At which pressure does the lattice parameter a of TaNb3N4 (P3m1) reach 2.9432 Å, within 0.0020 Å? LDA calculations in VASP answer this. Only 0, 3, 6 and 9 GPa are available as settings for the runs.

At 3 GPa, the first result is 2.9329 Å.

The current result is too low. Because pressure usually shortens the lattice parameters, the step goes to 0 GPa. It gives 2.9436 Å.

That meets the target 2.9432 Å within the tolerance. Search complete after two runs.

Exactly 2.9432 Å would require about 0.11 GPa, by interpolation between the runs.